For BaO2 (I4/mmm), the volume per atom depends on the strain along [100] under uniaxial stress. We look for the setting that gives 15.966 Å³, within 0.009 Å³, using PBEsol in VASP. Not every setting can be computed. The runs are limited to -1, 0, +1 and +2 %.

A first calculation at +2 % gives 16.144 Å³. Here the result is too high. Since stretching a crystal usually gives it more volume, we can tell where to look rather than guess. The next run uses 0 %, and it yields 16.023 Å³. From the last two points, a straight line predicts the target at roughly -0.9 %. At -1 %, the nearest available setting, we get 15.960 Å³. This is within the tolerance of the target, so the search ends after three runs.